Pressure as a control parameter for the volume per atom of Na2NbNO6 (R32)

The volume per atom of Na2NbNO6 (R32) was calculated with VASP at the PBEsol level for several values of the pressure, until a value of 13.14 Å³ was reached within 0.20 Å³. The available settings are restricted to 0, 2.5, 5, 7.5 and 10 GPa.

The search was started at 0 GPa, where 14.34 Å³ was found. The value obtained so far was too high. Since pressure lowers the volume per atom, the search moved to 2.5 GPa, which gave 13.08 Å³. The target of 13.14 Å³ is thus met within the tolerance, and the search was concluded after two runs.